We determine the biaxial strain in its plane at which the ionisation energy of GeSnPCl (single layer) reaches 5.544 eV within 0.005 eV, using PBE calculations in Quantum ESPRESSO 7.5. Prior to these calculations, the geometries were relaxed using PBEsol. We considered exclusively the values 0, +0.75, +1.5 and +2.25 %.

A first calculation at 0 % returns 5.476 eV. An initial calculation at the limit of the range gave a value below the target. Only settings in one direction are therefore left, and +0.75 % follows with 5.542 eV. This lies within the tolerance of the target, so the search ends after two runs.